# Finding the strain along [110] under uniaxial stress that gives Ti3Ir (Pm-3n) a chosen mean nearest-neighbour distance

Our goal: tune the strain along [110] under uniaxial stress until the mean nearest-neighbour distance of Ti3Ir (Pm-3n) comes to 2.5275 Å, to within 0.0003 Å. Each run is a PBEsol calculation done in the unnamed plane-wave code. The settings we can run are 0, +0.75, +1.5 and +2.25 %, and those are the only ones available to us.

First we try +1.5 %. The result is 2.5284 Å. The result is too high, and we need a second point to know which way to move. At +0.75 % we get 2.5325 Å.

We moved away from the target there. So the next run is on the other side, at +2.25 %, and gives 2.5267 Å. The settings +1.5 % and +2.25 % are next to each other, and the target of 2.5275 Å falls between their results. Neither is close enough. The better of the two is +2.25 %, giving 2.5267 Å. If we join the two results with a straight line, it reaches the target at about +1.90 %.